## Search among crystals with the zinc-blende structure for a crystal with a given minimum direct gap

The question is which of 10 crystals with the zinc-blende structure has a minimum direct gap of 3.305 eV, within 0.300 eV. I calculate the minimum direct gap for one candidate at a time with LDA in GPAW 26.7.0.

From earlier calculations I already have the formation energy for every candidate:

```
candidate  formation energy (eV/atom)
GaP                           -0.3886
SiC                           -0.2572
NaF                           -2.7324
BeO                           -3.0424
AlN                           -1.6718
LiF                           -3.0625
AlP                           -0.6113
TiC                           -0.1196
BP                            -0.4509
HfC                           -0.2570
```

Guide for the search: among crystals with the zinc-blende structure, earlier results show that a higher formation energy mostly comes with a smaller minimum direct gap.

1. Run 1: LiF, with a minimum direct gap of 7.635 eV.
2. The value is above the target. I move to AlP, whose formation energy is higher (-0.6113 eV/atom), and obtain 3.220 eV.

This crystal is the one I was looking for, so the search ends here.